The aim of this search is to find which of 11 crystals of space group C2 has a band gap of 0.669 eV, within 0.100 eV. The band gap is calculated with PBEsol in VASP for one candidate at a time. The following table collects the formation energy of every candidate, taken from earlier calculations.

| candidate | formation energy (eV/atom) |
|---|---|
| Pd5Pt3W4 | −0.234 |
| GaInCu2W4O16 | −1.884 |
| K2Hg3Pb2S8 | −0.380 |
| LaYTaNbO8 | −3.304 |
| Hf6Ta2Si2GeC | −0.527 |
| CdHgAs2P2 | 0.009 |
| MgZn5O6 | −1.687 |
| VInAs | −0.015 |
| Al2In2Se3S3 | −0.710 |
| SnC2O6 | −1.162 |
| Ag4SiGePb2S8 | −0.250 |

The choice was guided by a trend seen in earlier results for crystals of space group C2, namely that a higher formation energy mostly comes with a smaller band gap.

1. Starting with VInAs, the calculated band gap is 0.000 eV.
2. As this is below the target, the next candidate is Hf6Ta2Si2GeC, whose formation energy of −0.527 eV/atom is lower. Its calculation yields 0.000 eV.
3. The value falls short of the target, and the search therefore moves to a lower formation energy. For SnC2O6, with a formation energy of −1.162 eV/atom, the result is 2.679 eV.
4. A straight line through the last two results puts the target at a formation energy of about −0.686 eV/atom. Of the remaining candidates, Al2In2Se3S3 comes nearest, with −0.710 eV/atom, and it gives 0.725 eV.

The result agrees with the target of 0.669 eV within the tolerance, and the search among the crystals ends here.